**Mean nearest-neighbour distance of MnFeNi5Pd (Amm2) as a function of share of Ni replaced by Pt**

At which share of Ni replaced by Pt does the mean nearest-neighbour distance of MnFeNi5Pd (Amm2) reach 2.6751 Å, within 0.0020 Å? MACE-MPA-0 calculations in MACE answer this. The answer is limited to the computed settings, which are 0, 40, 60, 80 and 100 %.

The first run, at 40 %, gives 2.5981 Å. The value is below the target. With one point the direction is unknown, so the next run is at 0 %, giving 2.5041 Å. A straight line through the last two runs reaches the target at about 73 %. The nearest available setting, 80 %, gives 2.6799 Å. The target lies between the results at 40 % and 80 %, so 60 % is next. It gives 2.6753 Å. The result meets the target of 2.6751 Å within the tolerance. The search is complete.

The table below gives every run in the order it was made.

| share replaced (%) | mean nearest-neighbour distance (Å) |
|---|---|
| 40 | 2.5981 |
| 0 | 2.5041 |
| 80 | 2.6799 |
| 60 | 2.6753 |